Which of 13 crystals that contain niobium has a density of 10.679 g/cm³, within 0.300 g/cm³? The density is calculated for one candidate at a time with r2SCAN in VASP 6.6.1. The table lists the known mean atomic mass of every candidate.

| candidate | structure | mean atomic mass (u) |
|---|---|---|
| Nb6CN2 | P-31m | 66.38 |
| TaNbRu2 | P4/mmm | 119.00 |
| NbW | CsCl type | 138.37 |
| CsScNb2O7 | P4/mmm | 43.24 |
| TaNbN2 | Imm2 | 75.47 |
| NbWSi2 | Pmc2_1 | 83.23 |
| TiTaNb2Ir8 | R3m | 162.70 |
| TiNbAl5W | P4/mmm | 57.44 |
| NbAl5Ni2 | I4/mmm | 43.15 |
| Nb7MoN8 | Pmm2 | 53.65 |
| TiNbN2 | P2/m | 42.20 |
| TiNb2WO8 | Pm | 45.46 |
| Ta2Nb3N5 | Cm | 71.07 |

Among crystals that contain niobium, a higher mean atomic mass has mostly gone with a higher density in earlier results. The choice of candidates follows this rule. Starting with TaNbN2, the result is 11.560 g/cm³. To lower the result, Nb6CN2, with a lower mean atomic mass of 66.38 u, is calculated next: 8.079 g/cm³. A straight line through the last two results puts the target at a mean atomic mass of about 73.17 u. Of those left, Ta2Nb3N5 comes nearest (71.07 u) and gives 10.883 g/cm³. This crystal is therefore the one sought, and the search ends.